This search looks among 12 crystals that contain magnesium for one whose band gap is 1.267 eV within 0.200 eV, calculating candidates one by one with HSEsol in VASP. The crystal structures used here had been relaxed beforehand with a different method, r2SCAN. The table below gives the known mean atomic mass of each candidate.

```
candidate  structure  mean atomic mass (u)
MgV2O6         Fm-3m                  24.7
Mg4TiSiO8       P3m1                  21.5
MgNiO2          R-3m                  28.7
MgV2O6          C2/m                  24.7
MgCd2O3           Cm                  49.5
MgZn2S3           Cm                  41.9
MgSn2TeO6      Fm-3m                  48.5
MgCl2         Pna2_1                  31.7
Mg2VInO6          Cc                  31.0
MgMnO2        P2_1/m                  27.8
MgCd7Si4       P-43m                  77.0
MgSnO2        P4/nmm                  43.8
```

Among crystals that contain magnesium, a higher mean atomic mass has mostly gone with a smaller band gap in earlier results, which helped direct the search.

The first candidate is MgMnO2, whose band gap comes out as 3.711 eV.

This is too high, so a crystal with a higher mean atomic mass comes next: MgSn2TeO6, whose mean atomic mass is 48.5 u. It gives 3.179 eV.

The value exceeds the target, so the next candidate has a higher mean atomic mass. This is MgCd7Si4, with 77.0 u, and it gives 0.000 eV.

The result is below the target, so MgCd2O3, with a lower mean atomic mass of 49.5 u, is calculated next and gives 1.756 eV.

Taken together, the results so far and the rule that guided the search place the wanted crystal at a mean atomic mass between 49.5 u and 77.0 u, yet none of the candidates still untried falls in that interval. The closest result came from MgCd2O3, at 1.756 eV, and the search ends here after four runs.